## Searching crystals of space group C2/c for a target band gap

Which of 11 crystals of space group C2/c has a band gap of 1.579 eV, within 0.200 eV? The band gap is determined for one candidate at a time with Quantum ESPRESSO using PBE. The volume per atom of each candidate is known from earlier calculations and is listed in the following table.

```
candidate  volume per atom (Å³)
CaMgSi2O6                 11.41
Zn3Sb2O8                  15.92
LiAuO2                    13.65
Na2PbO2                   20.40
Zn3P2O8                   13.73
CdP2O6                    13.59
Ag2PbO2                   18.68
LiBiO3                    14.21
TiSi2O6                   12.05
HfSi2O6                   13.09
KSbS2                     30.84
```

Earlier results for crystals of space group C2/c point to a common trend: where the volume per atom is larger, the band gap is mostly smaller. This relation guided the choice of candidates.

Beginning with TiSi2O6, one obtains a band gap of 3.410 eV. Too high a result leads next to Ag2PbO2, whose volume per atom of 18.68 Å³ is larger, and the calculation gives 1.351 eV. A straight line through the last two results puts the target at a volume per atom of about 17.95 Å³. Of the remaining candidates, Zn3Sb2O8 comes nearest with 15.92 Å³, and it gives 1.452 eV. Zn3Sb2O8 meets the target with 1.452 eV, after three runs.